Here the task is to pick, out of 15 crystals of two elements, one whose mean nearest-neighbour distance is 2.2571 Å, within 0.0500 Å. Each candidate is run separately with PET-OMAD-S+D3(BJ) in UPET.

For all candidates, the mean atomic mass is known beforehand:

```
candidate    structure  mean atomic mass (u)
LaCl3           P6_3/m                 61.31
ZnO           wurtzite                 40.69
Sn3N4           P6_3/m                 58.88
MoSe2              R3m                 84.63
CdSe       zinc blende                 95.69
SiC           P6_3/mmc                 20.05
SiC                R3m                 20.05
GaAs              Pa-3                 72.32
SiS2            P3_221                 30.74
CdF2          fluorite                 50.14
GeC        zinc blende                 42.32
Bi2S3             R-3m                102.83
HfSe2             Pa-3                112.14
BaCl2         fluorite                 69.41
Al2O3             P6_1                 20.39
```

For crystals of two elements, earlier results suggest that a higher mean atomic mass usually comes with a larger mean nearest-neighbour distance, so the choice follows that trend. First up is GeC, which gives 1.9647 Å. The value falls short, so the choice falls on LaCl3, which has a higher mean atomic mass of 61.31 u. It gives 2.9340 Å. Drawing a straight line through the last two points, the target sits near a mean atomic mass of 48.05 u. The closest remaining candidate is CdF2 at 50.14 u, which gives 2.3215 Å. After three runs, I have to report no hit. The guiding rule, together with what the runs gave, puts the mean atomic mass of the wanted crystal between 42.32 u and 50.14 u, with 2.2571 Å as the aim. No candidate left untried falls there. Nearest was CdF2, with 2.3215 Å.